Our aim is to find the strain along [010] under uniaxial stress at which Sc2GeTe2S2 (Imm2) has a density of 4.56 g/cm³, within 0.01 g/cm³. To this end we carry out a series of r2SCAN calculations in the unnamed plane-wave code. The only settings at which we can run the calculation are -0.75, 0, +0.75 and +1.5 %.

Starting at 0 %, we obtain 4.54 g/cm³. We know that stretching a crystal usually lowers its density. With the current value too low, this points us toward −0.75 %, and the run there gives 4.57 g/cm³. At −0.75 % we have 4.57 g/cm³, close enough to 4.56 g/cm³, and the search is complete after two runs.